We want to find the biaxial strain in the (001) plane at which HfPbO3 (I4/m) has a band gap of 2.337 eV, to within 0.006 eV. The calculations are done with PBEsol in VASP. In this protocol, the allowed settings are fixed to 0, +1, +2 and +3 %. Intermediate settings cannot be run.

The first run, at +3 %, gives 2.374 eV. The first run used a setting at one end of the available range, and its result came out too high. Only settings on one side are left to try, so the next run uses +1 %. It gives 2.295 eV.

A straight line through the last two runs reaches the target at about +2.1 %. The nearest available setting is +2 %, which gives 2.335 eV. This lies within the tolerance around the target of 2.337 eV, so the search ends after three runs.